# Finding the right biaxial strain in the (110) plane for the volume per atom of BaZrO3 (cubic perovskite)

The goal is to find the biaxial strain in the (110) plane at which the volume per atom of BaZrO3 (cubic perovskite) comes to 14.6 Å³, give or take 0.1 Å³. The tool for this is AM05, run in Quantum ESPRESSO. Runs were possible at a fixed set of values, namely -1, 0, +1 and +2 %.

The first run, at 0 %, gives 14.8 Å³. The result is too high. Basic physics says that stretching a crystal usually gives it more volume. This makes -1 % the sensible next setting. It returns 14.6 Å³. The value falls within the tolerance. With two runs, the search is complete.